The question is at which biaxial strain in the (001) plane the Fermi velocity of Co2NiPt (C2/m) reaches 3.02 ×10⁵ m/s, within 0.01 ×10⁵ m/s. Calculations with PBE in FLEUR answer it. Before these calculations, all structures were relaxed with PBEsol. Runs are possible only at the following settings: 0, +1.2, +2.4 and +3.6 %.

Run 1: 0 %. Result: 3.05 ×10⁵ m/s. Step one took the extreme setting. The value came out too high. This leaves settings on a single side. +1.2 % is chosen next. The result is 3.02 ×10⁵ m/s. At +1.2 % the value is 3.02 ×10⁵ m/s. This is close enough to 3.02 ×10⁵ m/s. In total, two runs were made.